# Matching the density of BaCu2O2 (I4_1/amd) to a target by changing the biaxial strain in the (110) plane

This section finds the biaxial strain in the (110) plane that gives BaCu2O2 (I4_1/amd) a density of 6.034 g/cm³. The tolerance is 0.010 g/cm³. PET-OMAD-S calculations in UPET are used. The choice of setting is limited to -3, -1.5, 0, +1.5 and +3 %.

The first run, at 0 %, gives 6.096 g/cm³.

The value so far is too high. Since stretching a crystal usually lowers its density, the next setting is +1.5 %. It gives 6.038 g/cm³.

The target is met within the tolerance, and the search is complete.